Goal: among 11 crystals of four elements, find one whose density is 6.450 g/cm³ within 0.060 g/cm³. Method: r2SCAN calculations in VASP 6.6.1, one candidate after another.

The mean atomic mass is known for all candidates and is given below.

```
candidate	structure	mean atomic mass (u)
KNaSb2O6	R3	40.2
In2GeTe2S2	Imm2	88.8
LaYAl2O6	R3	37.8
GaInCdSe4	I-4	87.5
ScGaIn4N6	Cm	54.8
Sr4ZrTi3O12	Pmmm	38.9
Cu2HgSiTe4	Pmn2_1	108.3
AlInB2P4	Amm2	35.9
Sr4Al3InSn4	P3m1	85.1
GaAg2BiS4	I-42m	77.8
Ba2MgWS6	Fm-3m	67.5
```

For crystals of four elements, earlier results give a useful rule: when the mean atomic mass is higher, the density is mostly higher too. The choice below follows this rule.

We start with GaInCdSe4, which gives 5.296 g/cm³.

The result is below the target. The next choice is a crystal with a higher mean atomic mass: Cu2HgSiTe4, at 108.3 u. It gives 6.416 g/cm³.

The result lies within the tolerance around the target, which makes this crystal the answer to the search.